### Finding a target minimum direct gap among films that contain zirconium

Starting from 12 films that contain zirconium, candidates were calculated one by one with PBEsol in GPAW to find one with a minimum direct gap of 3.92 eV, within 0.10 eV. The table below lists the mean nearest-neighbour distance of the candidates, taken from earlier calculations.

| candidate | crystal structure | film | mean nearest-neighbour distance (Å) |
|---|---|---|---|
| ZrSiGe2O8(100) | Cmmm | 9.3 Å | 1.8387 |
| Zr2HfS6(11-20) | P-3m1 | 7.0 Å | 2.4532 |
| ZrHfS4(010) | P2_1/m | 5.6 Å | 2.4767 |
| ZrSiN2F2(010) | Fdd2 | 7.4 Å | 1.7493 |
| ZrCdN2(10-10) | R-3m | 3.8 Å | 2.1363 |
| ZrTiO4(100) | C2 | 9.7 Å | 1.8864 |
| ZrHfSe2O2(010) | – | 7 Å, Se at the surface | 2.2260 |
| Zr4As4C(100) | I4/mmm | 9.3 Å | 2.4477 |
| ZrGeO4(100) | I-4m2 | 7.6 Å | 1.8758 |
| ZrHfO4(001) | P2_1/c | 10.7 Å | 2.0082 |
| Zr3S2O4(001) | – | 8 Å, S at the surface | 2.1343 |
| ZrSiO4(001) | I4_1/a | 5.2 Å | 1.7385 |

In earlier results for films that contain zirconium, those with a larger mean nearest-neighbour distance mostly had a smaller minimum direct gap, and this trend guided the search. The search started from ZrHfSe2O2(010), which gave 0.27 eV. Since the value was too low, ZrSiO4(001) was calculated next, as its mean nearest-neighbour distance of 1.7385 Å was smaller. The result was 4.20 eV. A straight line through the last two results put the target at a mean nearest-neighbour distance of about 1.7732 Å. Of the crystals left, ZrSiN2F2(010) came nearest (1.7493 Å), and it gave 2.71 eV. The search ended without a match. Based on the results obtained and the rule that guided the search, the wanted crystal was expected to have a mean nearest-neighbour distance between 1.7385 Å and 1.7493 Å, but none of the untried candidates fell in that range. The closest result was that of ZrSiO4(001), at 4.20 eV.